I am searching for the biaxial strain in the (001) plane that brings the volume per atom of Al2Ni2CuAg (Amm2) to 15.10 Å³, within 0.04 Å³. Each run is a PBEsol calculation in VASP 6.6.1. The settings open to me are 0, +1.2, +2.4 and +3.6 %, and nothing else.

At 0 % the result is 14.87 Å³. The current value is too low, and stretching a crystal usually gives it more volume. That points me to +1.2 %, which came out at 15.13 Å³. Close enough to 15.10 Å³. Search done. For exactly 15.10 Å³, interpolation between runs gives a setting of about +1.06 %.